For Al (fcc), the Fermi velocity should reach 15.401 ×10⁵ m/s, give or take 0.008 ×10⁵ m/s. The setting varied is the pressure, and each run uses r2SCAN in VASP. Runs are available only at the following settings: 0, 1.5, 3, 4.5 and 6 GPa.

The first calculation is done at 4.5 GPa and comes out at 15.520 ×10⁵ m/s.
Since the result lies above the target and one run says nothing about the trend, a second run is made at 1.5 GPa. It yields 15.419 ×10⁵ m/s.
The direction was right, but the step was too small. At 0 GPa, further along, the result is 15.398 ×10⁵ m/s.
This result is close enough to the target of 15.401 ×10⁵ m/s, and the search stops after three runs.
To hit 15.401 ×10⁵ m/s exactly, interpolation between the runs gives a setting of about 0.21 GPa.